## Sulfur-doped crystals: search by change in volume per atom

Which of the 14 sulfur-doped crystals has a change in volume per atom of 3.089 %, to within 0.200 %? Calculations with PBE in the unnamed plane-wave code answer this, taking one candidate at a time.

Values of distance to the site's neighbours for the candidates, from earlier calculations:

```
candidate	crystal structure	defect	mean distance to neighbours (Å)
WN	wurtzite	S-doped, cell of 36 atoms	2.477
GaAgSe2	I-42d	S-doped, cell of 40 atoms	2.450
Sc4In3N7	C2/m	S-doped, cell of 28 atoms	2.525
HfNb3C2N2	P-6m2	S-doped, cell of 32 atoms	2.421
TaWMoP3	P3m1	S-doped, cell of 24 atoms	2.504
Cu3SbSe4	I-42m	S-doped, cell of 32 atoms	2.353
HfN	rock salt	S-doped, cell of 54 atoms	2.449
Sr2MgReO6	Fm-3m	S-doped, cell of 40 atoms	2.275
Si6GeC5	Cm	S-doped, cell of 36 atoms	2.177
Zr5C2N3	R-3m	S-doped, cell of 40 atoms	2.481
ScAlGa4N6	Cm	S-doped, cell of 36 atoms	2.345
Mg2ZnO3	P-3m1	S-doped, cell of 54 atoms	2.327
La4BiSb3	Pm-3m	S-doped, cell of 32 atoms	3.165
CaTe	rock salt	S-doped, cell of 32 atoms	3.018
```

The choice is guided by earlier results for sulfur-doped crystals, in which a larger distance to the site's neighbours was mostly accompanied by a smaller change in volume per atom.

1. Run 1: S-doped Zr5C2N3, 1.802 %.
2. The result falls short of the target. The next candidate has a smaller distance to the site's neighbours: S-doped Mg2ZnO3 (2.327 Å), giving 3.159 %.

This crystal is the one sought, and the search ends after two runs.